Using VASP and PBEsol, a series of runs was performed on ZnSiN2 (P3m1) to locate the pressure at which its band gap equals 0.832 eV within 0.006 eV. Runs can be carried out at 0, 1.5, 3 and 4.5 GPa and at no other settings.

Starting at 0 GPa, the calculation returns 0.718 eV.

The value from the first run, taken at an end of the range, was too low. Since the search cannot go further in that direction, it proceeds to 3 GPa, where the value is 0.796 eV.

Fitting a straight line to the two most recent points suggests about 4.4 GPa. The closest setting that can be used is 4.5 GPa, where the result is 0.834 eV.

This agrees with the target of 0.832 eV within the tolerance, and the search ends after three runs.

The complete set of runs, in the order in which they were made, is given in the following table.

| pressure (GPa) | band gap (eV) |
|---|---|
| 0 | 0.718 |
| 3 | 0.796 |
| 4.5 | 0.834 |